# Finding the biaxial strain in the (001) plane that gives Al3Ga3As5N (Pmm2) a chosen volume per atom

We want the biaxial strain in the (001) plane that brings the volume per atom of Al3Ga3As5N (Pmm2) to 21.18 Å³, to within 0.03 Å³. Calculations with MACE-MPA-0 in MACE are used to find it. Runs are limited to -1.6, -0.8, 0, +0.8 and +1.6 %, and no other setting can be chosen.

A first run at 0 % yields 21.32 Å³. The next run uses -0.8 %. It was chosen because the value so far is too high and because stretching a crystal usually gives it more volume. The result is 21.17 Å³. The result is within the tolerance, which ends the search.